Target: a mean nearest-neighbour distance of 2.4454 Å for FeCoNi2 (R-3m), within 0.0007 Å. Setting to vary: biaxial strain in the (0001) plane. Each value is calculated with SevenNet-l3i5 in SevenNet. Only -1.5, -1, -0.5 and 0 % can be used as settings.

The search begins at -1 %, where the value is 2.4529 Å.

The value so far is too high. Since stretching a crystal usually moves its atoms apart, the next setting is -1.5 %. It gives 2.4456 Å. The result lies within the tolerance, so the search is over.